### Searching among crystals of four elements for a prescribed Young's modulus

Among 12 crystals of four elements, we seek one whose Young's modulus is 51 GPa within 8 GPa, calculating candidates one by one with PBE in the unnamed plane-wave code. For each candidate the formation energy has been computed before, and the results are set out here.

| candidate | structure | formation energy (eV/atom) |
|---|---|---|
| Ti3CoPd2Ge3 | Amm2 | -0.644 |
| NiCuAgSn | F-43m | 0.016 |
| HfAl2PbO6 | P4/mmm | -2.442 |
| Zn6Te2SeS3 | P31m | -0.624 |
| Tl3AsSeS2 | Cm | -0.319 |
| Li4GaBSb2 | R-3m | 0.004 |
| Hf2SiSnO8 | I-4m2 | -2.686 |
| Zn4SiGe3N8 | P1 | -0.233 |
| Zn3Cd3Se5S | P3m1 | -0.655 |
| Sc3Ga2InN6 | R3 | -0.912 |
| Sr2TiSnO6 | P4/mmm | -2.636 |
| PtSnSe2S2 | Imm2 | -0.379 |

The choice is guided by earlier results for crystals of four elements, in which the Young's modulus is mostly lower where the formation energy is higher.

First in line is HfAl2PbO6, with a calculated Young's modulus of 293 GPa. As the result exceeds the target, the next candidate should have a higher formation energy. Li4GaBSb2, with 0.004 eV/atom, yields 56 GPa. This is the crystal that was sought, and the search ends after two runs.